Of 10 crystals of space group Pmmm, one is sought whose maximum zone-centre phonon frequency without LO shift comes to 660.71 cm⁻¹, within 20.00 cm⁻¹. Each candidate is calculated in turn with PET-MAD-S 1.6 in UPET. Earlier calculations give the volume per atom of each candidate:

| candidate | volume per atom (Å³) |
|---|---|
| Ta3AgPtW3 | 16.6 |
| Cd3SnTe2Se2 | 26.6 |
| Ta5Nb | 18.4 |
| Sc2Cu3Ru3C2 | 13.0 |
| CdHg2SnS4 | 21.6 |
| RbPbIBrCl | 42.4 |
| ZrTi2MoSi4 | 15.4 |
| CsPbIF2 | 31.3 |
| Zr3GeO8 | 12.0 |
| HfTi7Si8 | 14.9 |

Among crystals of space group Pmmm, a larger volume per atom has mostly gone with a lower maximum zone-centre phonon frequency without LO shift in earlier results, and the search uses this as a guide.

1. The calculation for RbPbIBrCl comes first and yields 138.74 cm⁻¹.
2. The result is too low. A crystal with a smaller volume per atom follows, CdHg2SnS4 at 21.6 Å³, and gives 238.78 cm⁻¹.
3. Too low, so the search moves to a smaller volume per atom. The choice is Zr3GeO8, with 12.0 Å³, which gives 845.43 cm⁻¹.
4. Drawing a straight line through the last two results gives a volume per atom of about 14.9 Å³. HfTi7Si8, with 14.9 Å³, lies nearest and yields 393.27 cm⁻¹.
5. A linear estimate from the last two results points to a volume per atom of about 13.2 Å³. The closest remaining candidate is Sc2Cu3Ru3C2, at 13.0 Å³, which gives 667.44 cm⁻¹.

Sc2Cu3Ru3C2 meets the target with 667.44 cm⁻¹, after five runs.